**Tuning the transverse strain of Fe3CoB4 (Pm) by strain along [001] under uniaxial stress**

At which strain along [001] under uniaxial stress does the transverse strain of Fe3CoB4 (Pm) reach 0.312 %, within 0.070 %? PBEsol calculations in VASP are used to find out. Only -2, -1, +1 and +2 % can be used as settings for the runs.

The first run, at +1 %, gives -0.330 %. The current value is too low. It is known that a crystal that is stretched in one direction usually shrinks across it. Accordingly, -2 % comes next and yields 0.691 %. The last two runs, joined by a straight line, point to about -0.9 %. At -1 %, the nearest setting available, the result is 0.340 %. This is within the tolerance, so the search ends after three runs.